Which biaxial strain in the (0001) plane gives ScZnAlO4 (R3m) a density of 4.59 g/cm³ within 0.01 g/cm³? Runs with LDA in VASP 6.6.1 answer this. Runs are possible only at -1.5, -0.75, 0, +0.75 and +1.5 %.

Run 1 at 0 %: 4.55 g/cm³.

−0.75 % comes next, because the value is too low and stretching a crystal usually lowers its density. It yields 4.59 g/cm³. Done: −0.75 %, 4.59 g/cm³, after two runs.